Debye temperature of crystals of space group R-3m: search for a target value

Target: a Debye temperature of 766.6 K, within 30.0 K. Candidates: 14 crystals of space group R-3m. Method: PET-OMAD-S in UPET 0.3.1, one candidate per run. For all candidates the mean atomic mass is available in advance:

| candidate | mean atomic mass (u) |
|---|---|
| LaCuO2 | 58.61 |
| TiMo2B6 | 33.85 |
| HfV2B6 | 38.36 |
| Ba2BrN | 92.14 |
| KYTe2 | 95.80 |
| Zr2Ti2C3N | 41.03 |
| NaYS2 | 44.00 |
| AgSbTe2 | 121.21 |
| Lu2YB6 | 55.97 |
| Lu2HfB6 | 65.92 |
| Zr3Hf4N7 | 77.55 |
| Co4CuPt3O8 | 63.28 |
| Ir | 192.22 |
| YOF | 41.30 |

The selection uses a trend from earlier results for crystals of space group R-3m: where the mean atomic mass is higher, the Debye temperature is mostly lower. For NaYS2, the first candidate, the calculated Debye temperature is 365.7 K. Below target. Next is TiMo2B6, with a lower mean atomic mass (33.85 u). Result: 831.6 K. The linear estimate is a mean atomic mass of about 35.27 u. Among the candidates not yet calculated, HfV2B6 is closest with 38.36 u. It gives 871.5 K. Contrary to expectation, HfV2B6 lies further from the target. Factors other than the mean atomic mass evidently matter, and the search goes on. Since the value is above the target, YOF is chosen next for its higher mean atomic mass of 41.30 u. It yields 483.6 K. Since the value is below the target, Zr2Ti2C3N is chosen next for its lower mean atomic mass of 41.03 u. It yields 771.3 K. This is the required crystal. The search is complete after five runs.